# Finding a target mean nearest-neighbour distance among crystals that contain yttrium

To find, among 13 crystals that contain yttrium, the one with a mean nearest-neighbour distance of 2.7165 Å, within 0.0400 Å, I calculated the candidates one by one using r2SCAN in the unnamed plane-wave code.

The mean atomic mass, which did not need calculating, is given for each candidate in the table below.

| candidate | structure | mean atomic mass (u) |
|---|---|---|
| YSc2In3N6 | I4mm | 50.61 |
| YScGa2O6 | R3 | 36.93 |
| LuYCu2 | Heusler | 97.74 |
| Y2ScInF12 | I-42m | 35.35 |
| La2Y2Al2O9 | P3m1 | 43.57 |
| YNi2Ge2 | I4/mmm | 70.31 |
| Y3ScAl4In4N12 | P3m1 | 43.62 |
| YGa2N3 | P-3m1 | 45.06 |
| YTaN2 | P6_3/mmc | 74.47 |
| LuYAl6O12 | P1 | 30.89 |
| YSc3BN5 | R3m | 30.46 |
| YCN | C2/m | 38.31 |
| YInO3 | R3c | 50.34 |

In earlier results for crystals that contain yttrium, the ones with a higher mean atomic mass mostly have a larger mean nearest-neighbour distance too, so I picked candidates with that in mind.

1. The search began with Y2ScInF12, at 2.0734 Å.
2. This was too low, which called for a higher mean atomic mass. I chose YTaN2 at 74.47 u, and the result was 2.2692 Å.
3. That is too low, so next I took a crystal with a higher mean atomic mass: LuYCu2, whose mean atomic mass is 97.74 u. It gave 2.9571 Å.

The short answer is that we did not find it. Everything we have computed points to a mean atomic mass between 74.47 u and 97.74 u, and the rule guiding the search says the same, yet no remaining candidate sits in that interval. Across all three runs, the result that came closest was that of LuYCu2, with 2.9571 Å.